Using LDA in Quantum ESPRESSO, the formation energy is calculated for candidates from a set of 10 crystals that contain niobium, one after another, until one reaches -0.3186 eV/atom within 0.0600 eV/atom. The following table summarizes the mean nearest-neighbour distance of the candidates, as obtained in earlier calculations.

```
candidate  structure  mean nearest-neighbour distance (Å)
NbWB2           Amm2                                2.094
TaNbVN3        P-6m2                                2.134
NbV        CsCl type                                2.683
TaNbVN3         P3m1                                2.133
NbMo5           Cmmm                                2.690
Y2ScNb          Pmm2                                3.151
Nb4CN3            Cm                                2.204
TiNbCo4        F-43m                                2.434
NbReB4         P-6m2                                1.918
NbMo       CsCl type                                2.748
```

Earlier results for crystals that contain niobium show that those with a larger mean nearest-neighbour distance mostly have a higher formation energy. This guides the choice of candidates.

The calculation for Nb4CN3, the first candidate, gives -1.2665 eV/atom.

The result lies below the target, so the search turns to NbMo5, whose mean nearest-neighbour distance of 2.690 Å is larger. Its calculated value is -0.0651 eV/atom.

A straight line through the last two results places the target at a mean nearest-neighbour distance of about 2.587 Å. Of the remaining candidates, NbV comes nearest, with 2.683 Å, and it gives 0.0572 eV/atom.

With NbV, the result moves away from the target rather than toward it. The mean nearest-neighbour distance is evidently not all that counts, and further candidates are needed. Because the last result is too high, the search moves to a crystal with a smaller mean nearest-neighbour distance, namely TiNbCo4 (2.434 Å). The result is -0.2967 eV/atom.

This crystal meets the target of -0.3186 eV/atom within the tolerance, and the search ends after four runs.